On the shear strain between [100] and [001] required for a given mean nearest-neighbour distance of Al2GaInN4 (I-42m)

To find the shear strain between [100] and [001] at which Al2GaInN4 (I-42m) has a mean nearest-neighbour distance of 1.950 Å (within 0.001 Å), I ran a series of MACE-MPA-0 calculations in MACE. Calculations can only be run at the following settings: 0, +2.25, +4.5 and +6.75 %.

At 0 %, the calculation gives 1.956 Å. Since the starting point was an extreme setting and the result was too high, the search can only move in one direction. The next candidate is +4.5 %, and it yields 1.945 Å. Linearly, the target would be reached at about +2.5 %. The nearest setting available is +2.25 %, and it yields 1.950 Å. That is close enough to the target of 1.950 Å, and the search concludes after three runs.